The aim is to find the pressure at which BaMnSbF (P4/nmm) attains a lattice parameter a of 4.44 Å, to within 0.01 Å. Calculations with r2SCAN in VASP provide the answer. Runs are available at 0, 2, 4 and 8 GPa and at no other settings.

Starting at 0 GPa, we find 4.48 Å. The search now has a value that is too high. Because pressure usually shortens the lattice parameters, it turns to 4 GPa, and this run produces 4.40 Å. The linear estimate from the last two runs points to about 2.0 GPa. We run the nearest available setting, 2 GPa, and obtain 4.44 Å. This value, 4.44 Å at 2 GPa, meets the target, and the search stops.